### Finding the share of Te replaced by Se that gives TiSn3Te4S4 (C2/m) a target density

Target: a density of 4.844 g/cm³ for TiSn3Te4S4 (C2/m), within 0.020 g/cm³. Setting varied: share of Te replaced by Se. Each run is calculated with r2SCAN in VASP. The workflow accepts 0, 25, 50, 75 and 100 % as settings and no others.

Starting at 0 %, the run returns 5.169 g/cm³.

With the first run at an end of the range and its value too high, only one direction is left to explore. The workflow continues with 50 %: 4.952 g/cm³.

Drawing a straight line through the last two results puts the target near 75 %. The next run uses 75 % and gives 4.857 g/cm³.

This is within the tolerance of the target, and the search ends after three runs.